## Mean nearest-neighbour distance of Si5Ge2SnC4 (P3m1) as a function of biaxial strain in the (10-10) plane

Here the mean nearest-neighbour distance of Si5Ge2SnC4 (P3m1) should come out at 1.9926 Å, within 0.0007 Å. The unknown is the biaxial strain in the (10-10) plane. We search for it with PBE runs in the unnamed plane-wave code. Runs are only possible at 0, +0.5, +1 and +1.5 %.

A first calculation at +1 % gives 2.0008 Å. So far the value is too high. Since stretching a crystal usually moves its atoms apart, the search moves to 0 %. The result is 1.9921 Å.

That lies within the tolerance. The search is complete after two runs. An interpolation between the runs puts the exact value of 1.9926 Å at roughly +0.057 %.